For LiBC (P6_3/mmc) we are looking for the pressure that gives a lattice parameter a of 2.7082 Å, with a tolerance of 0.0020 Å. The calculations use PW91 in GPAW 26.7.0. The list of possible settings is short: 0, 3, 6 and 12 GPa. Nothing outside that list can be run.

A first run at 0 GPa gives 2.7484 Å. The value so far is too high. We know that pressure usually shortens the lattice parameters, so the next setting should be on the side this points to. That is 3 GPa, and it gives 2.7374 Å. Putting a straight line through the last two results puts the target at roughly 11.0 GPa. The closest setting is 12 GPa, and there we get 2.7088 Å. Close enough, so no further runs are needed.